Among 10 crystals of space group Immm that contain fluorine, which reaches a formation energy of -1.84 eV/atom to within 0.06 eV/atom? Quantum ESPRESSO calculations with PBEsol, one candidate at a time, will tell. The table gives the known mean atomic mass of every candidate.

<table>
<tr><th>candidate</th><th>mean atomic mass (u)</th></tr>
<tr><td>CaZnCd2F8</td><td>40</td></tr>
<tr><td>ZnCd2NiF8</td><td>42</td></tr>
<tr><td>Cs3HF2</td><td>73</td></tr>
<tr><td>NaLi2F3</td><td>16</td></tr>
<tr><td>ZnSn2F6</td><td>46</td></tr>
<tr><td>Ca2ZnF6</td><td>29</td></tr>
<tr><td>Cd2HgF6</td><td>60</td></tr>
<tr><td>Sr2CaF6</td><td>37</td></tr>
<tr><td>Mg2FeNiF8</td><td>26</td></tr>
<tr><td>MgZnCd2F8</td><td>39</td></tr>
</table>

Among crystals of space group Immm that contain fluorine, a higher mean atomic mass has mostly gone with a higher formation energy in earlier results, and the search uses this.

Starting with Cd2HgF6, the formation energy comes out at -1.91 eV/atom.

The result is below the target. We move to a higher mean atomic mass and take Cs3HF2 (73 u), which gives -1.87 eV/atom.

This is the crystal that was looked for. Total: two runs.